A crystal with a chosen bulk modulus among crystals with the zinc-blende structure

The task in this entry is to find, among 11 crystals with the zinc-blende structure, one whose bulk modulus is 34.78 GPa within 5.00 GPa. Each candidate is calculated separately with PET-OMAD-S in UPET 0.3.1. I list the volume per atom of each candidate as found in earlier calculations.

```
candidate  volume per atom (Å³)
GaP                       20.10
ZrC                       16.06
GaSb                      28.51
HgTe                      34.66
InP                       25.42
BeO                        6.87
GaBi                      31.64
ZnO                       11.79
AlP                       20.47
ZnSe                      22.38
BP                        11.53
```

For crystals with the zinc-blende structure, earlier results show that a lower bulk modulus mostly comes with a larger volume per atom. This guides my choice among the candidates.

A first calculation, for AlP, gives a bulk modulus of 82.88 GPa. Too high. I therefore pick InP, whose volume per atom is larger at 25.42 Å³, and obtain 63.42 GPa. A linear estimate from the last two results places the target near a volume per atom of 32.71 Å³. The closest remaining candidate is GaBi (31.64 Å³). It gives 39.11 GPa. With this result the crystal matches the target, and I stop.